### The volume per atom of crystals that contain sulfur and the search for a target value

This section identifies which of 15 crystals that contain sulfur has a volume per atom of 14.6 Å³, within 0.8 Å³. We calculated candidates one by one with r2SCAN in GPAW 26.7.0.

Below, the candidates are listed with their known mean atomic mass.

| candidate | structure | mean atomic mass (u) |
|---|---|---|
| Cd3TeS2 | P3m1 | 88.16 |
| ZrSnSe2S2 | Cm | 72.00 |
| CoS2 | Pa-3 | 41.02 |
| Ga2TeS | Fmmm | 74.78 |
| Zn4TeSeS2 | P3m1 | 66.53 |
| Cd4Hg2Te4SeS | C2 | 122.69 |
| NiS | NiAs type | 45.38 |
| AlGaIn6S8 | Amm2 | 65.13 |
| Cu2TeS | I-42d | 71.69 |
| Na2HgSnTe2S2 | Fmm2 | 85.58 |
| ZnGa2S4 | I-4 | 47.58 |
| Sn4Te2SeS | Pm | 105.13 |
| V2SiS2N2 | P-6m2 | 31.73 |
| LaS | rock salt | 85.48 |
| Sn2SeS3 | Imm2 | 68.76 |

Among crystals that contain sulfur, a higher mean atomic mass mostly goes with a larger volume per atom, according to earlier results. This trend guided the search. Ga2TeS was calculated first. It gives 25.3 Å³. The value is too high. The next candidate, V2SiS2N2, has a lower mean atomic mass of 31.73 u and gives 11.6 Å³. A straight line through the last two results puts the target at a mean atomic mass of about 41.16 u. Of the remaining candidates, CoS2 comes nearest (41.02 u). It gives 14.2 Å³. This is the crystal that was sought.